### Search for the biaxial strain in the (010) plane that gives Ga2BAs3 (Imm2) the wanted band gap

For Ga2BAs3 (Imm2), the biaxial strain in the (010) plane was sought at which the calculated band gap equals 0.459 eV within 0.005 eV. All runs used PBE in GPAW. Only the settings -3, -2, -1 and 0 % were accessible in the calculations.

A value of 0.473 eV is obtained in the first run, at 0 %. Here the opening run sat at a limit of the range and came out too high. The search therefore turns to the remaining side, where -2 % gives 0.380 eV. Since the results at -2 % and 0 % bracket the target, -1 % is tried next. It gives 0.461 eV. With this value inside the tolerance, the search is complete.